For Ge3N4 (P6_3/m), which biaxial strain in the (0001) plane gives a band gap of 1.54 eV within 0.04 eV? Calculations with WC in SIESTA answer this. The input structures had already been relaxed using PBE. Results can be obtained only for 0, +1, +2 and +3 %.

Run 1 at +2 % gives 1.27 eV. That is too low. One run does not show which way to go, so a second run is made at 0 %. It gives 1.78 eV.

By a straight line through the last two results, the target lies at about +0.9 %. Closest setting: +1 %. It gives 1.54 eV. The result is close enough to 1.54 eV. The search ends here, after three runs.